The question was at which share of Se replaced by Te the transverse speed of sound of PbSe (rock salt) came to 1.773 km/s, within 0.004 km/s. This was answered by PBE calculations in Quantum ESPRESSO 7.5. Settings available for the runs: 0, 25, 50, 75 and 100 %. Nothing in between could be run.

First run at 0 %: 1.837 km/s. The first run had used a setting at one end of the range, and its result was too high. Only settings on one side were left, so 50 % came next. It gave 1.780 km/s.

Still short of the target after a step in the right direction, so the setting was moved on to 75 %. Result: 1.761 km/s. No setting met the target of 1.773 km/s. The neighbouring settings 50 % and 75 % bracketed it, but neither result was within the tolerance. The closest was 50 %, with 1.780 km/s. A straight line between the two results reached the target at about 59 %.